The search seeks, among 12 crystals of three elements, one with a formation energy of -0.948 eV/atom to within 0.040 eV/atom, calculating each candidate in turn with PBE in VASP. Earlier calculations give the following mean nearest-neighbour distances for the candidates.

| candidate | mean nearest-neighbour distance (Å) |
|---|---|
| Si3PbC (C2/m) | 2.11 |
| Al2CS (R-3m) | 2.22 |
| ScTiB4 (Immm) | 2.00 |
| HfNi2Si2 (I4/mmm) | 2.39 |
| AlGa4P5 (R3m) | 2.38 |
| TiTaCo (P3m1) | 2.61 |
| LiVS3 (R3c) | 2.24 |
| Fe2CoRh (Cmcm) | 2.50 |
| LiTaO3 (P4/mbm) | 2.07 |
| SnPbTe2 (R-3m) | 3.23 |
| Na6TeC (P-6m2) | 2.72 |
| Nb4CN3 (Cmmm) | 2.19 |

For crystals of three elements, earlier results indicate that the formation energy mostly rises with the mean nearest-neighbour distance: a larger mean nearest-neighbour distance usually means a higher formation energy. This informs the selection.

The first candidate, LiVS3, gives a formation energy of -0.759 eV/atom. The value is too high. Nb4CN3 is calculated next, because its mean nearest-neighbour distance of 2.19 Å is smaller. The result is -0.929 eV/atom. The search ends with Nb4CN3, whose value of -0.929 eV/atom meets the target.